You wanted to know which of the 12 films with (010) faces has an ionisation energy of 5.50 eV, within 0.06 eV. Since the ionisation energy has to be calculated for one candidate at a time, I ran them one after another with PBEsol in VASP.

The table below lists the band gap of each candidate, taken from earlier calculations.

| candidate | crystal structure | film | band gap (eV) |
|---|---|---|---|
| OsSbSe(010) | P2_1/c | 6.3 Å | 0.202 |
| Mg3Zn2O5(010) | Immm | 8.5 Å | 2.467 |
| Cd3HgTe4(010) | Cm | 4.6 Å | 2.057 |
| RbInBr4(010) | P2_1/c | 3.6 Å | 2.378 |
| AlGaIn2As3P(010) | Cm | 6.2 Å | 0.355 |
| AlB3P2N2(010) | Cm | 4.6 Å | 0.321 |
| MgPbS2(010) | Pmmn | 17.1 Å | 1.354 |
| Al2GaBSb2As2(010) | Cm | 10.0 Å | 0.628 |
| InAlN2(010) | Pmc2_1 | 17.3 Å | 0.991 |
| AgPS3(010) | C2/m | 10.1 Å | 1.454 |
| LiBO2(010) | P2_1/c | 4.4 Å | 5.340 |
| Si2SnN4(010) | P2_1/m | 6.1 Å | 0.761 |

For films with (010) faces, earlier results show the band gap and ionisation energy mostly rise together: where the band gap is larger, the ionisation energy is mostly higher as well. That guided the choice.

The search began with AlGaIn2As3P(010), at 5.14 eV.

This was too low, which called for a larger band gap. I chose InAlN2(010) at 0.991 eV, and the result was 5.21 eV.

That is too low, so next I took a crystal with a larger band gap: AgPS3(010), whose band gap is 1.454 eV. It gave 5.36 eV.

A linear estimate from the last two results gives a band gap of roughly 1.886 eV, so I took Cd3HgTe4(010), the nearest of those left at 2.057 eV, and got 5.47 eV.

That makes this crystal the one being looked for, and the search stops here.